## Setting the mean nearest-neighbour distance of ZnGeO3 (Ibam) through the share of Ge replaced by Sn

The aim is to find the share of Ge replaced by Sn at which ZnGeO3 (Ibam) has a mean nearest-neighbour distance of 1.8209 Å, to within 0.0050 Å. Calculations use rigid-ion Morse in LAMMPS. Only the settings 0, 25, 50 and 75 % can be used.

First run: 75 %, giving 1.8684 Å. The first run was at an end of the available range, and the result came out too high. This leaves settings on one side only. The next choice is 25 %, which gives 1.7897 Å. Drawing a straight line through the last two results gives about 45 %. At 50 %, the nearest setting, the result is 1.8198 Å. The result meets the target of 1.8209 Å within the tolerance. The search ends after three runs.